The task is to find the biaxial strain in the (001) plane at which LiI (rock salt) has an electronic permittivity of 4.43, within 0.01. Each trial is a PBEsol calculation in VASP. It should be borne in mind that the computations are limited to -3, -2, -1 and 0 %.

The first run, at 0 %, gives 4.35. With the first run made at a limit of the range and its value too low, settings on only one side are left for consideration. -1 % is selected next. The result is 4.39. The straight line through the last pair of points crosses the target at about -2.0 %, so the next run is at -2 %, the nearest setting. It yields 4.43. The value is now close enough to 4.43, and no further runs are needed.

The table that follows lists each run in turn, in the order in which it was made.

```json
[
  {"strain (%)": 0, "electronic relative permittivity": 4.35},
  {"strain (%)": -1, "electronic relative permittivity": 4.39},
  {"strain (%)": -2, "electronic relative permittivity": 4.43}
]
```